At which pressure does the lattice parameter c of MoTe4Br (P-1) reach 7.39 Å, within 0.03 Å? Calculations with PBE+D3(BJ) in VASP 6.6.1 answer this. Calculations can be done at 0, 1, 2 and 4 GPa and at no other setting.

A first calculation at 0 GPa yields 7.71 Å.

It is known that pressure usually shortens the lattice parameters. With the current value too high, the search continues at 1 GPa, which yields 7.56 Å.

The last two runs, joined by a straight line, point to about 2.1 GPa. At 2 GPa, the nearest setting available, the result is 7.47 Å.

The last step went the right way but not far enough, so the next run is at 4 GPa, further on. It gives 7.33 Å.

No available setting meets the target. The target of 7.39 Å falls between the results of the neighbours 2 GPa and 4 GPa, neither of which is close enough, and the nearer one is 4 GPa at 7.33 Å. Linear interpolation places the target at about 3.1 GPa.